Here the question is which of 10 crystals that contain indium has an elastic constant C11 of 336.2 GPa, within 8.0 GPa. To answer it, I calculate the elastic constant C11 with SevenNet-0 in SevenNet 0.13.0, one crystal at a time.

The table shows the formation energy of the candidates, taken from earlier calculations.

| candidate | structure | formation energy (eV/atom) |
|---|---|---|
| Sc2Al3In2N7 | R3m | -0.9030 |
| Zn2AlIn3O8 | R-3m | -1.7750 |
| ZnInNiP | P3m1 | -0.1873 |
| ZnIn6GeN8 | P3m1 | 0.0212 |
| Ga2In5As6P | R3m | -0.2460 |
| InFeCo2 | Heusler | 0.0441 |
| InCu4Ag | F-43m | -0.0009 |
| Y3AlIn2N6 | P3m1 | -0.8974 |
| ScAlIn2O6 | R3 | -2.3977 |
| ScAl2InO6 | R3 | -2.7595 |

I choose the next candidate using a trend from earlier results: in crystals that contain indium, a higher formation energy mostly comes with a lower elastic constant C11.

I start with ScAlIn2O6, whose elastic constant C11 comes out as 291.6 GPa. Since the value is too low, I choose a crystal with a lower formation energy, namely ScAl2InO6 at -2.7595 eV/atom. Its result is 340.1 GPa. This candidate is the one I wanted, found after two runs.